A minimum direct gap of 1.14 eV, within 0.09 eV, is the target of this search among 10 films with (010) faces. For each candidate, the minimum direct gap is obtained from a separate HSE06 calculation in the unnamed code.

The following table lists the mean nearest-neighbour distance of every candidate, as known from earlier calculations.

```
candidate,crystal structure,film,mean nearest-neighbour distance (Å)
NbGaO4(010),P2/c,16.7 Å,1.89
SrCa4O5(010),C2/m,6.8 Å,2.24
YS2(010),C2/m,6.4 Å,2.47
Ba2ZnAsN(010),P2_1/m,8.3 Å,2.24
Mg6Se5S(010),C2/m,5.7 Å,2.62
Ag2SnTe2Se(010),Cmc2_1,13.4 Å,2.68
CdGeN2(010),Pna2_1,13.7 Å,1.92
ZnCd2Hg2S5(010),Cm,4.1 Å,2.38
Sc2TeS2(010),Immm,5.1 Å,2.54
SrW2O6(010),C2/m,13.2 Å,1.93
```

In earlier results for films with (010) faces, the minimum direct gap is mostly smaller when the mean nearest-neighbour distance is larger. The selection of candidates is based on this.

1. The first candidate is YS2(010), for which a minimum direct gap of 2.63 eV is obtained.
2. This result is above the target, so a crystal with a larger mean nearest-neighbour distance is taken next: Ag2SnTe2Se(010), whose mean nearest-neighbour distance is 2.68 Å. It gives 1.00 eV.
3. Drawing a straight line through the last two points, the target should sit near a mean nearest-neighbour distance of 2.66 Å. Mg6Se5S(010) is nearest among those left, with 2.62 Å, and comes out at 1.08 eV.

The target is thereby met within the tolerance, and this crystal is taken as the one looked for.